The question is at which share of Ag replaced by Na the Poisson's ratio of AgBr (rock salt) reaches 0.35, within 0.01. Calculations with PBEsol in VASP answer it. Runs are possible only at the following settings: 0, 50, 75 and 100 %.

The first setting is 0 %. It yields 0.41.

Step one took the extreme setting. The value came out too high. This leaves settings on a single side. 50 % is chosen next. The result is 0.35.

This matches the target of 0.35 closely enough. The search ends.